### Adjusting biaxial strain in the (001) plane to reach a target density of states near the Fermi level in ZrHfTa2Si4 (Pmm2)

Target for this search: a density of states near the Fermi level of 0.46 states/eV per atom for ZrHfTa2Si4 (Pmm2), within 0.01 states/eV per atom, set by choosing the biaxial strain in the (001) plane. The runs are done with r2SCAN in VASP. We can run the calculations at -2, -1, 0, +1 and +2 %, and at no other settings.

The search begins at +1 %, which gives 0.39 states/eV per atom.
Next comes 0 %, because the value is too low and one run alone does not tell which way to go. This gives 0.40 states/eV per atom.
Since the value moved the right way but fell short, -2 % is tried next, with a result of 0.54 states/eV per atom.
Next, -1 % is chosen as the setting nearest to -0.9 %, where a straight line through the last two runs meets the target. It gives 0.46 states/eV per atom.
That is close enough to 0.46 states/eV per atom, and the search stops after four runs.

Listed here, in the order they were made, are all the runs covered in this report.

| strain (%) | DOS within 0.2 eV of the Fermi level (states/eV per atom) |
|---|---|
| 1 | 0.39 |
| 0 | 0.40 |
| -2 | 0.54 |
| -1 | 0.46 |